Which of 8 crystals of space group Pmc2_1 has a mean nearest-neighbour distance of 2.580 Å, within 0.007 Å? Each candidate is calculated in turn. The calculations use MACE-MPA-0 in MACE. The mean atomic mass needs no calculation here. The known values are listed below.

```
candidate,mean atomic mass (u)
ScTaGa2Pt2,126
Zn2AgBiO4,64
Ca2ZrHfS6,54
YTaSi2,82
ScTaGa2Pd2,96
Ti2NiPtSi2,68
ScTaGa2Ni2,80
YTaGe2,104
```

The candidates are crystals of space group Pmc2_1. For such crystals of space group Pmc2_1, earlier results link a higher mean atomic mass with a larger mean nearest-neighbour distance in most cases. The choice relies on this link.

A first calculation for YTaGe2 gives 2.698 Å. Too high. The next pick is ScTaGa2Pd2, whose mean atomic mass is lower, at 96 u. The result is 2.603 Å. That is too high. The next candidate has a lower mean atomic mass. It is YTaSi2, with a mean atomic mass of 82 u. It gives 2.578 Å. That is the crystal looked for. No further candidates are needed.